**Biaxial strain in the (0001) plane as a handle on the volume per atom of LiNbF6 (R-3)**

Using PET-OMat-S in UPET, we vary the biaxial strain in the (0001) plane for LiNbF6 (R-3) until its volume per atom comes to 15.473 Å³, within 0.040 Å³. Keep in mind that runs can be done only at -3, -2, -1 and 0 %.

The search begins with a run at 0 %, which gives 15.721 Å³. Because stretching a crystal usually gives it more volume, a value that is too high calls for -1 % next. This run gives 15.481 Å³. This meets the target of 15.473 Å³ within the tolerance, so no further runs are needed. In total the search took two runs.